### Candidates among crystals that contain nickel for a set volume per atom

The target is a volume per atom of 15.1 Å³ with a tolerance of 0.2 Å³, among 9 crystals that contain nickel. Calculations use HISS in the unnamed code, one candidate at a time.

The table lists the known mean atomic mass of every candidate.

```
candidate    structure  mean atomic mass (u)
Ni4CuSn2Sb      I4/mmm                    82
Y2NiO4          I4/mmm                    43
InNi4Sn2Sb      I4/mmm                    89
La2NiO4         I4/mmm                    57
NiGe2         fluorite                    68
Fe2NiPt5        I4/mmm                   143
LiNi2Ge        Heusler                    49
CoNiO2            R-3m                    37
CoNi3       Cu3Au type                    59
```

Earlier calculations on crystals that contain nickel show mean atomic masses and volumes per atom rising mostly together: a higher mean atomic mass tends to come with a larger volume per atom. The search relies on this.

The first candidate is Y2NiO4, with a volume per atom of 11.8 Å³.

The last result is below the target, so Ni4CuSn2Sb follows, whose mean atomic mass of 82 u is higher. It yields 16.3 Å³.

A straight line through the last two results puts the target at a mean atomic mass of about 72 u. Of the remaining candidates, NiGe2 comes nearest (68 u) and gives 15.0 Å³.

This crystal is the match, and the search concludes.